## Screening crystals of space group I4_1/amd by density

Using r2SCAN in VASP, I calculate the density of 14 crystals of space group I4_1/amd one at a time until one gives 10.63 g/cm³ within 0.30 g/cm³. For all candidates, the mean atomic mass is known in advance:

```
candidate  mean atomic mass (u)
MoS2                       53.4
Rb                         85.5
Ru                        101.1
As2S                       60.6
Tl                        204.4
TiO2                       26.6
Te                        127.6
Al                         27.0
Cu                         63.5
In                        114.8
As2Se                      76.3
Sn                        118.7
Pb                        207.2
As2Te                      92.5
```

Earlier results for crystals of space group I4_1/amd show that those with a higher mean atomic mass mostly have a higher density. I used this to choose among the candidates.

For As2Te, the first candidate, I get 6.32 g/cm³.

To bring the value up, I pick Tl, with a higher mean atomic mass (204.4 u), and get 10.75 g/cm³.

It matches the target of 10.63 g/cm³, so the search ends with this crystal.